A target density among crystals that contain arsenic

We have 10 crystals that contain arsenic and want the one whose density is 5.217 g/cm³, give or take 0.080 g/cm³. Using PBE in VASP 6.6.1, we compute the density candidate by candidate.

Here are the candidates with their known mean atomic mass:

| candidate | mean atomic mass (u) |
|---|---|
| Al3In2Sb4As (Imm2) | 87.3 |
| AlGa5As6 (P3m1) | 68.8 |
| Ta3Nb3As2P4 (Imm2) | 91.3 |
| Cd2AsCl (R-3m) | 83.8 |
| CuAgAs2Te2 (Pmn2_1) | 96.1 |
| Al4SbAs2N (R3m) | 49.2 |
| In4SbAs2P (Amm2) | 95.2 |
| CaCdAsCl (P-6m2) | 65.7 |
| Ga3In2As5 (R3m) | 81.3 |
| MgSiAs2 (P3m1) | 50.6 |

Among crystals that contain arsenic, a higher mean atomic mass mostly goes with a higher density, according to earlier results. That helps us pick the next candidate.

Our first calculation, for CuAgAs2Te2, gives 5.771 g/cm³. That is too high, so next we take a crystal with a lower mean atomic mass: Ta3Nb3As2P4, whose mean atomic mass is 91.3 u. It gives 9.180 g/cm³. This goes against the rule of thumb: Ta3Nb3As2P4 takes us further from the target. The mean atomic mass is only part of the story, so we keep looking. Since the result is above the target, we pick Al4SbAs2N, with a lower mean atomic mass of 49.2 u. Result: 3.790 g/cm³. A linear estimate from the last two results points to a mean atomic mass of roughly 60.3 u. The closest remaining candidate is CaCdAsCl, at 65.7 u, which gives 3.711 g/cm³. For CaCdAsCl, the value went the wrong way despite the rule of thumb. Clearly the mean atomic mass does not decide everything, and the search continues. Since the result is below the target, we pick Ga3In2As5, with a higher mean atomic mass of 81.3 u. Result: 5.175 g/cm³. This crystal meets the target, and we stop after five runs.